# Target minimum direct gap of LiLaSb2O7 (I-4m2): scan in biaxial strain in the (001) plane

This section finds the biaxial strain in the (001) plane giving LiLaSb2O7 (I-4m2) a minimum direct gap of 1.33 eV, within 0.05 eV, using SCAN calculations in VASP 6.6.1. Crystal structures were relaxed with LDA before these calculations. The permitted settings are -4.5, -3, -1.5 and 0 %. No other values can be requested.

The search starts at 0 %, which gives 0.84 eV. The search started at an end of the setting range. That run gave a value below the target, so the remaining candidates all lie on one side of it. -1.5 % is next and gives 0.97 eV. A straight line through the last two runs reaches the target at about -5.7 %. The nearest available setting is -4.5 %, which gives 1.43 eV. The results at -4.5 % and -1.5 % enclose the target. A run at -3 %, between the two, gives 1.17 eV. Result: no setting within the tolerance. Neighbouring settings -4.5 % and -3 % give values on either side of 1.33 eV. The nearer one is -4.5 %, at 1.43 eV. Interpolating linearly, 1.33 eV would be reached at about -3.9 %.